We want to find which of 10 crystals that contain platinum has a shear modulus of 94 GPa, within 3 GPa. We calculate the shear modulus for one candidate at a time with PET-OMat-S in UPET.

Each candidate's volume per atom is known from earlier calculations. The values are as follows.

```
candidate           volume per atom (Å³)
PtSn3Se2S6 (R-3m)                  24.60
Ta2PtWSi4 (Pm)                     15.14
Mn2Fe3Pt3 (Pmm2)                   12.44
Y3ScPt4Bi4 (P-43m)                 25.02
LuGa2Pt (P4/mmm)                   18.10
MnCuPt (P3m1)                      14.10
PtW (P4/nmm)                       15.79
FeCo3Ni3Pt (C2/m)                  11.66
CuAuPtRu (Pmm2)                    14.94
AuPtGe8 (C222)                     19.06
```

Earlier results show a trend for crystals that contain platinum. When their volume per atom is larger, their shear modulus is mostly lower, so I let this guide the choice.

The search opens with CuAuPtRu, which gives 55 GPa.

With the result below the target, we turn to a smaller volume per atom. The candidate FeCo3Ni3Pt has a volume per atom of 11.66 Å³ and gives 93 GPa.

That is close enough to 94 GPa, and the search ends with this crystal.